Picking a crystal by its defect formation energy: a look at point defects in crystals that contain barium

Out of 11 point defects in crystals that contain barium, which one comes to a defect formation energy of 8.983 eV, within 0.300 eV? We check the candidates one after another with PBEsol in Quantum ESPRESSO. The table below collects the outward shift of the neighbours of each candidate, taken from earlier calculations.

```
candidate   crystal structure                                                                 defect  mean outward shift of neighbours (Å)
BaZr2PbO6                Amm2                              O vacancy (3-fold site), cell of 29 atoms                                  0.00
BaSnO3       cubic perovskite                                           Ba vacancy, cell of 39 atoms                                  0.13
BaPd2As2               P4/mmm                                           Pd vacancy, cell of 29 atoms                                 -0.03
Ba3CdF8                    Pm                              F vacancy (site 6 of 8), cell of 23 atoms                                 -0.17
BaTiO3                   Amm2                                           Ti vacancy, cell of 29 atoms                                  0.19
BaSrNb2O6              P4/mmm                              O vacancy (site 3 of 3), cell of 29 atoms                                  0.01
BaSrNiAsO6              F-43m                                           Ba vacancy, cell of 39 atoms                                  0.05
BaPbF6                   R-3m  F vacancy, +1.6% biaxial strain in the (0001) plane, cell of 23 atoms                                 -0.02
Ba2TiNbO6              P4/mmm                                           Ba vacancy, cell of 29 atoms                                  0.04
Ba3HfTi2O9               Cmm2                             O vacancy (next to 2 Hf), cell of 29 atoms                                  0.01
Ba3Sr                   Fm-3m                                           Sr vacancy, cell of 31 atoms                                 -0.15
```

Among point defects in crystals that contain barium, a larger outward shift of the neighbours has mostly gone together with a higher defect formation energy in earlier results. That helps decide which candidate to try. Our first calculation, for the Ba vacancy in Ba2TiNbO6, gives 3.997 eV. That falls short of the target, which points to a larger outward shift of the neighbours. The choice is the Ti vacancy in BaTiO3, with an outward shift of the neighbours of 0.19 Å, and it comes out at 14.660 eV. On a straight line through the last two results, the target falls at an outward shift of the neighbours of about 0.11 Å. So we try the Ba vacancy in BaSnO3, the closest one left at 0.13 Å, and get 9.033 eV. That matches the target of 8.983 eV, so this crystal is the one the search was after.